This section describes a search over 15 crystals of space group P2/m. The target is a shear modulus of 38.57 GPa, with a tolerance of 4.00 GPa, and each shear modulus is computed with PET-OMat-S in UPET 0.3.1, one candidate at a time. From earlier calculations, the mean nearest-neighbour distance of each candidate is already known. The values are listed below.

| candidate | mean nearest-neighbour distance (Å) |
|---|---|
| Lu2Fe3Ru3Si4 | 2.4694 |
| Co2NiAuSn4 | 2.5927 |
| BaNiPdAs2 | 2.6259 |
| Al2CoNi | 2.4747 |
| Co2Ni4PdPt | 2.5654 |
| HfNb2VN4 | 2.1744 |
| CdAuPdPt | 2.8586 |
| Li2TiNiS4 | 2.3740 |
| Al8CoNi4Rh | 2.4418 |
| Zr6HfRuN8 | 2.2420 |
| Nb2VRe | 2.7254 |
| Ti4Si3Ge | 2.6183 |
| RbMg4ScAs4 | 2.7121 |
| Cu2AgIr | 2.6748 |
| HfTi2MoC4 | 2.1853 |

In crystals of space group P2/m, as earlier results show, the shear modulus mostly decreases as the mean nearest-neighbour distance becomes larger. This served as our guide in the search. We start with Al8CoNi4Rh, which gives 87.37 GPa. Since the value is too high, the next choice is Cu2AgIr, with a larger mean nearest-neighbour distance of 2.6748 Å. Its result is 52.99 GPa. A straight-line estimate through the latest two results gives a mean nearest-neighbour distance of about 2.7725 Å. Of the candidates not yet calculated, Nb2VRe lies nearest, at 2.7254 Å, and yields 64.97 GPa. Nb2VRe did not behave as the rule of thumb predicts, so the mean nearest-neighbour distance is not all that counts. The search continues from here. Since the value is too high, the next choice is CdAuPdPt, with a larger mean nearest-neighbour distance of 2.8586 Å. Its result is 38.58 GPa. This is the crystal we were looking for, so the search ends here.